## Tuning the strain normal to the plane of Al2SbP (R3m) by biaxial strain in the (0001) plane

The question is which biaxial strain in the (0001) plane brings the strain normal to the plane of Al2SbP (R3m) to 1.06 %, with a tolerance of 0.10 %. It is answered with r2SCAN+rVV10 calculations in VASP. The available settings are limited to -2, -1, +1 and +2 %.

At +2 %, the first calculation gives -0.97 %. So far the result is too low. It is known that a crystal that is stretched in a plane usually gets thinner across it. This points to -1 % as the next setting, and it gives 0.51 %.

The last two runs define a straight line that meets the target at about -2.1 %. Running at the nearest available setting, -2 %, gives 1.03 %. The value falls inside the tolerance, which ends the search.